## Screening crystals of space group R3m that contain nitrogen for a target effective hole mass

Calculations with LAK in VASP were run on one candidate at a time to find which of 10 crystals of space group R3m that contain nitrogen had an effective hole mass of 0.691 mₑ, within 0.020 mₑ. Before these calculations, the structures had been relaxed with PBEsol.

Values of band gap for each candidate, taken from earlier calculations, were as follows.

| candidate | band gap (eV) |
|---|---|
| Sc2AlIn2N5 | 1.7 |
| Y2GaInN4 | 1.8 |
| YAl2InN4 | 1.9 |
| ScInN2 | 2.0 |
| InAlN2 | 1.6 |
| Y2AlInN4 | 1.6 |
| InNO3 | 2.3 |
| AlB3P2N2 | 1.4 |
| Y2ScInN4 | 1.4 |
| B2PN | 0.7 |

Earlier results for crystals of space group R3m that contain nitrogen showed that those with a larger band gap mostly had a larger effective hole mass. This guided the choice of candidates.

1. YAl2InN4 was calculated first and gave 0.715 mₑ.
2. The value was too high. The search moved to a smaller band gap with Y2GaInN4 (1.8 eV), which gave 0.702 mₑ.

This crystal was within the tolerance of the target, and the search ended after two runs.